**Dependence of the volume per atom of Cd4PbSe5 (Imm2) on the biaxial strain in the (010) plane and search for a target value**

Calculations with PBE, performed in VASP, are used to find the biaxial strain in the (010) plane that brings the volume per atom of Cd4PbSe5 (Imm2) to 31.59 Å³ within 0.03 Å³. The set of settings for which runs are possible is limited to -0.75, 0, +0.75 and +1.5 %.

At +1.5 %, a value of 32.20 Å³ is obtained. Because stretching a crystal usually gives it more volume, and the current value is too high, the search was moved to +0.75 %. There, 31.99 Å³ was obtained.

A linear estimate from the last two runs places the target at about -0.68 %. The calculation is therefore performed at -0.75 %, the closest available setting, and yields 31.57 Å³. The target value, 31.59 Å³, is thus reached within the tolerance, and the search was stopped.

The runs are summarized below in chronological order.

```
strain (%)  volume per atom (Å³)
1.5                        32.20
0.75                       31.99
-0.75                      31.57
```